The aim is to find the pressure at which Ag (fcc) has a shortest interatomic distance of 2.894 Å, within 0.003 Å. Each run is an r2SCAN calculation in the unnamed code. Runs can only be done at -2, -1, 0, 0.9, 2.1, 9, 15, 22.5 and 30 GPa.

The search starts at 0 GPa. The result is 2.903 Å.

The current result is too high, and pressure usually brings the atoms closer together. The search therefore continues with 0.9 GPa, which gives 2.895 Å.

This is within the tolerance. The search is complete.